We have 9 crystals that contain arsenic and want one with a Debye temperature of 343.96 K, give or take 8.00 K. The Debye temperature is calculated with PBEsol+D3(BJ), using VASP, for one crystal at a time. The following table gives the mean nearest-neighbour distance for each candidate, as obtained in earlier calculations.

```
candidate             mean nearest-neighbour distance (Å)
GaAs (zinc blende)                                  2.427
In4SbAs3 (P-43m)                                    2.643
TlAs (zinc blende)                                  2.670
Ga4SbAs3 (P-43m)                                    2.463
Al4As3P (P-43m)                                     2.394
Al4SbAs3 (P-43m)                                    2.476
MgGeAsP (I2_12_12_1)                                2.398
Al4AsP3 (P-43m)                                     2.365
Al4As3P (Amm2)                                      2.397
```

For crystals that contain arsenic, earlier results give a useful rule: the mean nearest-neighbour distance and the Debye temperature mostly move in opposite directions, so a larger mean nearest-neighbour distance points to a lower Debye temperature. We let this guide the search.

1. Our first calculation is for TlAs, with a result of 171.58 K.
2. The result is below the target, so the next candidate should have a smaller mean nearest-neighbour distance. We take Al4SbAs3, whose mean nearest-neighbour distance is 2.476 Å, and get 348.64 K.

That is within the tolerance, so this crystal is the one we wanted.